The task is to find a crystal with a minimum direct gap of 0.85 eV, within 0.08 eV. There are 9 crystals of space group P-6m2 to choose from. We calculate them one by one with PBEsol+D3(BJ) in SIESTA 5.4.2. Below is the formation energy of each candidate, as found in earlier calculations.

| candidate | formation energy (eV/atom) |
|---|---|
| RbCdCO3F | -1.8445 |
| Cd2BrCl3 | -0.9278 |
| NaCdCO3F | -1.7548 |
| Ca2BrCl3 | -2.3559 |
| Zn2BrCl3 | -0.8821 |
| KCdCO3F | -1.8553 |
| CsCdCO3F | -1.8221 |
| Mg2BrCl3 | -1.7285 |
| Ga2TeSe | -0.3739 |

The formation energy helps us here. In earlier results for crystals of space group P-6m2, crystals with a higher formation energy mostly had a smaller minimum direct gap. The first candidate is Mg2BrCl3. Its minimum direct gap comes out as 2.72 eV. This lies above the target. So we move to a higher formation energy. Zn2BrCl3 has -0.8821 eV/atom and gives 0.71 eV. A linear estimate through the two most recent results gives a formation energy of about -0.9411 eV/atom. Of the candidates still available, Cd2BrCl3 lies nearest at -0.9278 eV/atom, and its result is 0.84 eV. This is the crystal we want. It took three runs to find it.